### Adjusting biaxial strain in the (100) plane to reach a set mean nearest-neighbour distance for Mn2AlSb (P2_1)

This section looks for the biaxial strain in the (100) plane at which the mean nearest-neighbour distance of Mn2AlSb (P2_1) is 2.541 Å, within 0.001 Å. All runs use PBE in the unnamed plane-wave code. The accessible settings are limited to -1.6, -0.8, 0, +0.8 and +1.6 %, and no intermediate values can be run.

Starting at 0 %, the result is 2.535 Å.

Because stretching a crystal usually moves its atoms apart, a value that is too low indicates which side to search next. The choice is +1.6 %, giving 2.547 Å.

Drawing a straight line through the last two results points to about +0.80 %. At +0.8 %, the nearest setting available, the result is 2.541 Å.

That result lies within the tolerance, so the search stops here after three runs.